Tuning the band gap of MgTiO3 (P4mm) by pressure

Which pressure gives MgTiO3 (P4mm) a band gap of 3.392 eV within 0.020 eV? Calculations with SCAN in VASP 6.6.1 answer this. Only 0, 5, 10 and 15 GPa can be used as settings for the runs.

The search begins at 0 GPa, with a result of 3.432 eV. Too high a value from the first run, made at the outermost setting, leaves one side to search. Running 5 GPa next yields 3.382 eV. That matches the target of 3.392 eV within the tolerance, and the search stops here. Between the runs, interpolation gives about 4.00 GPa for exactly 3.392 eV.